We sought the shear strain between [010] and [001] at which the minimum direct gap of Ge3TeSeS (Cm) reached 0.43 eV to within 0.01 eV, using revPBE calculations in GPAW. The geometries used here came from an earlier relaxation with PBE. The available runs covered 0, +2.25, +4.5 and +6.75 % and no other settings.

Starting at 0 %, we obtained 0.62 eV. Because the first run, at an extreme setting, already gave a value that was too high, the search could only move in one direction. +2.25 % came next and gave 0.61 eV. The last step went the right way but not far enough, so the next run was at +4.5 %. It gave 0.52 eV. From a straight line through the last two points, the target lay at about +6.8 %. The run at +6.75 %, the nearest setting, gave 0.42 eV. That result lay close enough to the target of 0.43 eV, so no further runs were made.

The runs are listed below in the order in which they were done.

| strain (%) | minimum direct gap (eV) |
|---|---|
| 0 | 0.62 |
| 2.25 | 0.61 |
| 4.5 | 0.52 |
| 6.75 | 0.42 |